# Screening crystals of space group I-42m by Grüneisen parameter

The task is to find, among 15 crystals of space group I-42m, a crystal whose Grüneisen parameter is 1.249 to within 0.050. I run PET-OMAD-S calculations in UPET 0.3.1 for one candidate after another. Earlier calculations give the formation energy of each candidate, listed in the table below.

```
candidate    formation energy (eV/atom)
Cu2HgSiSe4                       −0.280
Al3InP4                          −0.474
Cu2HgSiTe4                       −0.068
Cs2HgSnTe4                       −0.582
ZnCu2GeSe4                       −0.340
Ga4SbAs3                         −0.252
In4AsP3                          −0.200
ZnCu2SiSe4                       −0.386
Cu2ZnSnSe4                       −0.365
InB3P4                           −0.102
In4SbAs3                         −0.158
Cu2ZnSnS4                        −0.490
Na4MgZn3As4                      −0.457
K2HgSnTe4                        −0.552
Al4SbAs3                         −0.338
```

Within crystals of space group I-42m, the earlier data show that a higher formation energy usually means a smaller Grüneisen parameter. This guides which crystal I look at next. For ZnCu2SiSe4, the first crystal I calculate, the result is 0.861. The value falls short of the target, so I move to K2HgSnTe4, whose formation energy of −0.552 eV/atom is lower. The calculation gives 1.215. This is the crystal I was looking for, so the search ends here.